At what biaxial strain in the (001) plane does the density of La2Ni5Cu5 (Amm2) reach 8.178 g/cm³, within 0.020 g/cm³? We answer this with PBE calculations in VASP 6.6.1. Runs are limited to -4.5, -3, -1.5 and 0 %, and no intermediate settings are available.

A first calculation is made at -1.5 % and gives 8.294 g/cm³. So far the value is too high. It is known that stretching a crystal usually lowers its density. The search therefore moves to 0 %, which gives 8.168 g/cm³. The result is within the tolerance of the target value, so no further runs are needed. From an interpolation between the runs, exactly 8.178 g/cm³ would lie near -0.12 %.